Among 14 crystals of three elements, we look for a mean nearest-neighbour distance of 1.965 Å, within 0.030 Å. Calculations with PBE in Quantum ESPRESSO handle one candidate at a time.

The following table lists the known mean atomic mass of each candidate:

```
candidate  structure  mean atomic mass (u)
MgSiO3           R3c                 20.08
W2Mo5N7        P-6m2                 67.53
Nb3V3Fe2         R3m                 67.90
Ga3As2N        I-4m2                 62.17
Co6RuW         P-6m2                 79.81
NbRu3O8         Cmmm                 43.68
GaIn2P3         P3m1                 65.38
TiCO4       I4_1/amd                 20.65
Mn4ZnO8         C2/m                 31.78
Sc3Al2N5        R-3m                 25.89
CuPtSn2         Pnnm                124.01
Zn5Se3S2       I-4m2                 62.79
ZrTaSi2         Pmmm                 82.09
CrAlO3           R3c                 25.39
```

The choice of candidates draws on a trend seen in crystals of three elements. There, a higher mean atomic mass mostly goes with a larger mean nearest-neighbour distance.

1. The first calculation is for Nb3V3Fe2. It yields 2.594 Å.
2. The result is too high. The next pick is TiCO4, with a lower mean atomic mass of 20.65 u. It returns 1.503 Å.
3. Drawing a straight line through the last two results suggests a mean atomic mass of about 40.66 u. Next is NbRu3O8, which comes nearest with 43.68 u. It returns 1.968 Å.

This crystal is the one the search was looking for.